The mean nearest-neighbour distance of TaNbCN (P-6) should come to 2.1003 Å, within 0.0004 Å. I searched for the biaxial strain in the (11-20) plane that does this, using MACE-MPA-0 in MACE 0.3.16. The calculations can only be done at -0.75, 0, +0.75 and +1.5 %, so those are the values to pick from.

I began with a run at +0.75 %. It came out at 2.1026 Å. The value so far is too high. We know that stretching a crystal usually moves its atoms apart. So I tried 0 % next. It gives 2.1003 Å. This lies within the tolerance of the target. The search took two runs.